The aim is to find the share of Ag replaced by Au that brings the density of AgHgTeI (Pmma) to 8.4 g/cm³, within 0.1 g/cm³. Each run is a PBEsol calculation in VASP. For reference, the available settings are 0, 25, 50, 75 and 100 %, and no others.

A first run is made at 0 %. The result is 6.9 g/cm³.

Since the first run already used the outermost setting and fell short, only one side of the range is left to try. With 25 %, the value comes out at 7.4 g/cm³.

A linear estimate based on the two most recent runs points to about 75 %. Running at the nearest setting, 75 %, gives 8.1 g/cm³.

The last two points define a straight line that meets the target at about 96 %. At 100 %, the closest available setting, the value is 8.4 g/cm³.

This lies within the tolerance, so the search ends after four runs.